### Finding a wanted longitudinal speed of sound among crystals of two elements

Among 11 crystals of two elements, I look for one with a longitudinal speed of sound of 3.993 km/s, allowing 0.200 km/s either way. Each candidate is calculated separately with PBEsol in VASP.

The following table lists the mean nearest-neighbour distance for every candidate, as known from earlier calculations.

```
candidate           mean nearest-neighbour distance (Å)
SnO2 (I4_1/amd)                                    2.06
AuSn (R-3m)                                        2.83
Ni3Si (Cu3Au type)                                 2.45
Ga2Mo3 (P4/mbm)                                    2.52
TiW2 (I4/mmm)                                      2.70
Mg3In (Cu3Au type)                                 3.15
IrSn2 (fluorite)                                   2.75
TiSi (Cmmm)                                        2.62
LiPd (CsCl type)                                   2.55
CaO (rock salt)                                    2.39
Au3Sn (I4/mmm)                                     2.95
```

Earlier results for crystals of two elements show that those with a larger mean nearest-neighbour distance mostly have a lower longitudinal speed of sound. I use this to guide my choice. I start with AuSn, whose longitudinal speed of sound comes out as 2.786 km/s. That is too low, so I turn to a crystal with a smaller mean nearest-neighbour distance: TiW2, whose mean nearest-neighbour distance is 2.70 Å. It gives 4.631 km/s. A linear estimate based on the last two results points to a mean nearest-neighbour distance of about 2.74 Å. With 2.75 Å, IrSn2 is the closest candidate left. It gives 4.002 km/s. This is the crystal I was looking for, so the search ends here.